To find the pressure giving WSnO5 (Cc) a lattice parameter c of 5.4403 Å (tolerance 0.0050 Å), a series of MS2 calculations was carried out in VASP. The settings open to calculation are limited to 0, 2, 4 and 6 GPa.

The initial calculation, at 2 GPa, returns 5.4779 Å. At this stage the result is too high. It is known that pressure usually shortens the lattice parameters, so the search moved to 6 GPa, which gave 5.4306 Å.

Since the target falls between the values at 2 GPa and 6 GPa, 4 GPa is tried next. It gives 5.4544 Å. Neither 4 GPa nor 6 GPa gives a result within the tolerance, although the target, 5.4403 Å, lies between them. The closer of the pair is 6 GPa, at 5.4306 Å. Interpolating linearly between them gives an estimate of about 5.2 GPa.